## Finding the right biaxial strain in the (0001) plane for the volume per atom of VBO3 (R-3c)

You wanted to know what biaxial strain in the (0001) plane brings the volume per atom of VBO3 (R-3c) to 9.17 Å³, give or take 0.01 Å³. I ran PBE calculations in VASP to find out. The set-up only allows runs at -1, -0.5, 0, +0.5 and +1 %, so I can't check any intermediate values.

At 0 %, the starting point, the result was 9.12 Å³. Because stretching a crystal usually gives it more volume, a value that is too low tells you which side of the range to search. I therefore went to +0.5 % and got 9.17 Å³. That falls within the tolerance, so no further runs were needed.